Screening of crystals of space group P1 with respect to volume per atom

Among 12 crystals of space group P1, the one with a volume per atom of 16.1 Å³, within 0.5 Å³, was sought. The volume per atom was calculated for one candidate at a time at the PBEsol level with VASP.

Values of the mean atomic mass, available for all candidates beforehand, are collected below.

```json
[
  {"candidate": "Ti3GeN4O2", "mean atomic mass (u)": 30.43},
  {"candidate": "Zn4PC4N7", "mean atomic mass (u)": 27.41},
  {"candidate": "AlGa3Pb2O8", "mean atomic mass (u)": 55.61},
  {"candidate": "Li6Sb2Se3S3", "mean atomic mass (u)": 44.16},
  {"candidate": "Li4Ge3SnN4O4", "mean atomic mass (u)": 30.27},
  {"candidate": "GeSnTe3S", "mean atomic mass (u)": 101.03},
  {"candidate": "Zn2Ag4Si2S5O3", "mean atomic mass (u)": 51.67},
  {"candidate": "AlGaIn4P6", "mean atomic mass (u)": 61.82},
  {"candidate": "Zn4Cd6TeSe3S6", "mean atomic mass (u)": 74.64},
  {"candidate": "Hg2GeSnAs3P", "mean atomic mass (u)": 106.03},
  {"candidate": "Zn2Cd3TeSeS3", "mean atomic mass (u)": 77.07},
  {"candidate": "Cs4H4SeS3O16", "mean atomic mass (u)": 34.53}
]
```

The choice of the next candidate was based on earlier results for crystals of space group P1, according to which a higher mean atomic mass is mostly accompanied by a larger volume per atom. The first candidate was GeSnTe3S, for which a volume per atom of 31.7 Å³ was obtained. As the value was too high, Ti3GeN4O2 was taken next because of its lower mean atomic mass of 30.43 u. A value of 15.8 Å³ was obtained. This crystal matches the target of 16.1 Å³ within the tolerance and was accordingly taken as the result of the search.